Finding the biaxial strain in the (001) plane that gives InFePN (Pmm2) a desired mean nearest-neighbour distance

At which biaxial strain in the (001) plane does the mean nearest-neighbour distance of InFePN (Pmm2) come to 2.023 Å, within a tolerance of 0.002 Å? To answer this, a series of PET-OMAD-S calculations was run in UPET. Calculations are available only at -3, -1.5, 0, +1.5 and +3 %, so the answer can be given only in terms of these settings.

Starting at −3 %, the first run returns 1.993 Å. It is established that stretching a crystal usually moves its atoms apart. As the value found up to this point is too low, the search continued at −1.5 %, where the calculation gave 1.995 Å.

The direction was right but the step was too small, so the search moves on to 0 %, where the result is 2.008 Å. The last two runs, joined by a straight line, suggest that the target lies at about +1.7 %. The next run therefore uses +1.5 %, the nearest setting available, and gives 2.022 Å. The result is thus within the tolerance, which concludes the search after four runs.